We require a crystal, from 13 crystals of two elements, whose volume per atom is 5.4 Å³ (tolerance 0.7 Å³). Each candidate is calculated in turn with VASP at the PBEsol+D3 level. For guidance, the mean atomic mass of each candidate, already known, is tabulated below.

| candidate | mean atomic mass (u) |
|---|---|
| NiO (rock salt) | 37.3 |
| TaSe2 (CdI2 type) | 113.0 |
| NbC (rock salt) | 52.5 |
| Li2Se (antifluorite) | 31.0 |
| Ni2Si (P6_3/mmc) | 48.5 |
| GaP (wurtzite) | 50.3 |
| YSb (rock salt) | 105.3 |
| NiSb (NiAs type) | 90.2 |
| BN (zinc blende) | 12.4 |
| MoTe2 (P6_3/mmc) | 117.0 |
| CaCl2 (rutile) | 37.0 |
| CaO (I4_1md) | 28.0 |
| GaP (zinc blende) | 50.3 |

In crystals of two elements, earlier calculations show the volume per atom tending to be larger when the mean atomic mass is higher. Candidates are chosen with this in mind.

Starting with GaP (zinc blende), the volume per atom comes out at 19.8 Å³. Being too high, this points towards a lower mean atomic mass. The candidate BN, with a mean atomic mass of 12.4 u, gives 5.8 Å³. The result lies within tolerance of the target of 5.4 Å³, so the search closes with this crystal.